The question addressed here is which of 10 crystals of space group P3m1 that contain nitrogen has a longitudinal speed of sound of 9.32 km/s, within 0.10 km/s. The longitudinal speed of sound is calculated with PET-MAD-S 1.6 in UPET, one candidate at a time.

The table below lists the candidates together with their mean atomic masses, which are already known.

| candidate | mean atomic mass (u) |
|---|---|
| AlWCN | 59 |
| Zr2VCN2 | 46 |
| ZrWMo4N6 | 62 |
| AlGaIn4N6 | 53 |
| Sc3Al2InN6 | 32 |
| Al4PN3 | 23 |
| AlGaBN3 | 25 |
| YGaN2 | 47 |
| YScInN3 | 48 |
| TaNb2VN4 | 59 |

For crystals of space group P3m1 that contain nitrogen, earlier results indicate that the longitudinal speed of sound is mostly lower where the mean atomic mass is higher. The choice of the next candidate follows this.

The first crystal calculated is Sc3Al2InN6, with the result 7.70 km/s.

This is too low, so a crystal with a lower mean atomic mass is taken next: Al4PN3, whose mean atomic mass is 23 u. It gives 9.26 km/s.

This crystal is the one looked for, and no further candidates need to be examined.